**Selection from crystals that contain sulfur by volume per atom**

Calculations with rVV10 in VASP 6.6.1 are performed on one candidate at a time to find which of 9 crystals that contain sulfur has a volume per atom of 28.5 Å³, within 0.4 Å³.

Each candidate's mean atomic mass, already known, is given in the table below.

\begin{tabular}{lrr}
\hline
candidate & structure & mean atomic mass (u) \\
\hline
CrSBr & Pmmn & 54.65 \\
ZnPbS2 & P-6m2 & 84.17 \\
TiTeS & Cm & 69.18 \\
Bi2Sb2S3 & R-3m & 108.24 \\
WMoTeS3 & P3m1 & 83.93 \\
AlS & P6\_3/mmc & 29.52 \\
Si2SeS3 & P-3m1 & 38.55 \\
TiTeS & P-6m2 & 69.18 \\
ZnS & P6\_222 & 48.72 \\
\hline
\end{tabular}

For crystals that contain sulfur, it is known from earlier results that the volume per atom is mostly larger where the mean atomic mass is higher. This relation served as a guide in the search.

For WMoTeS3, the first crystal calculated, the volume per atom comes out as 20.4 Å³. To raise the result, a crystal with a higher mean atomic mass is selected: Bi2Sb2S3 (108.24 u). Its calculation yields 28.6 Å³. This crystal meets the target within the tolerance and is thus the one being looked for.